Effective hole mass of Ba2S3 (I4_1md) as a function of strain along [001] under uniaxial stress

Using vdW-DF-cx in SIESTA, runs at several settings of the strain along [001] under uniaxial stress are made until the effective hole mass of Ba2S3 (I4_1md) lies within 0.010 mₑ of 1.335 mₑ. Calculations are available only at 0, +1.5, +3 and +4.5 %.

At +4.5 %, the first run yields 1.415 mₑ. Settings on only one side remain after the first run, at an extreme setting, returned a value that is too high. Running +1.5 % next gives 1.279 mₑ. The last two runs, joined by a straight line, point to about +2.7 %. At +3 %, the nearest available setting, the result is 1.339 mₑ. This run is within the tolerance, and the search concludes after three runs.